Screening crystals that contain nitrogen by band gap

I searched 11 crystals that contain nitrogen for a band gap of 5.1 eV, allowing 0.2 eV either way, calculating one candidate at a time with PBEsol in VASP.

Here are the candidates with their volume per atom, as found in earlier calculations:

```
candidate              volume per atom (Å³)
BN (wurtzite)                           5.9
Si2N2O (Cmc2_1)                        12.0
ScAl7N8 (P3m1)                         10.9
MgH8C2S2N2O4 (P2_1/c)                  12.4
Ga3InN (Pm-3m)                         16.7
Si3N4 (P6_3/m)                         10.5
Zr3N (P6_322)                          17.8
BiN (P4/nmm)                           19.5
GaN (rock salt)                         9.4
TaN (R-3m)                             10.5
BiN (CsCl type)                        15.5
```

For crystals that contain nitrogen, the earlier data suggest a pattern: the volume per atom and the band gap mostly move in opposite directions. So when I needed a smaller band gap, I looked at candidates with a larger volume per atom.

I started with BiN (P4/nmm), whose band gap came out as 0.0 eV. To bring the value up, I turned to a crystal with a smaller volume per atom. That was Si3N4, at 10.5 Å³, which gave 4.2 eV. A linear estimate from the last two results points to a volume per atom of about 8.6 Å³. Among those left, GaN with 9.4 Å³ comes closest, and its result was 0.5 eV. GaN did not follow the rule of thumb: its result moved away from the target. So the volume per atom is only part of the picture, and the search continued. Since the result was too low, the next candidate needed a smaller volume per atom. I chose BN, with 5.9 Å³, and got 5.0 eV. That matches the target of 5.1 eV within the tolerance, which makes this crystal the one sought. The search took four runs.